Out of 13 crystals of space group Pmmm, which one comes to a Debye temperature of 515.1 K, within 10.0 K? We check the candidates one after another with HSE06 in the unnamed code. The table below collects the volume per atom of each candidate, taken from earlier calculations.

| candidate | volume per atom (Å³) |
|---|---|
| HfTa3C4 | 11.3 |
| NiCuPd4Sn2 | 15.1 |
| InNiCuPd | 14.3 |
| Al4CoNi2Cu | 11.9 |
| NiCuPdSb | 14.4 |
| Ta3MoC4 | 10.8 |
| Al4CoNi2Ir | 12.1 |
| ZrTa3C4 | 11.4 |
| NiCuPdSn | 14.3 |
| Al4CoNi2Rh | 12.0 |
| AlNiCuIr | 12.4 |
| VNi4Mo | 11.5 |
| VPdPt | 14.1 |

Among crystals of space group Pmmm, a larger volume per atom has mostly gone together with a lower Debye temperature in earlier results. That helps decide which candidate to try. First up is InNiCuPd, and its Debye temperature is 332.9 K. The result is below the target, so we turn to a crystal with a smaller volume per atom, namely AlNiCuIr (12.4 Å³), which gives 404.2 K. That falls short of the target, which points to a smaller volume per atom. The choice is HfTa3C4, with a volume per atom of 11.3 Å³, and it comes out at 600.5 K. Drawing a straight line through the last two points suggests a volume per atom of roughly 11.8 Å³. The nearest remaining candidate is Al4CoNi2Cu (11.9 Å³), which gives 533.4 K. On a straight line through the last two results, the target falls at a volume per atom of about 12.1 Å³. So we try Al4CoNi2Ir, the closest one left at 12.1 Å³, and get 513.8 K. That matches the target of 515.1 K, so this crystal is the one the search was after.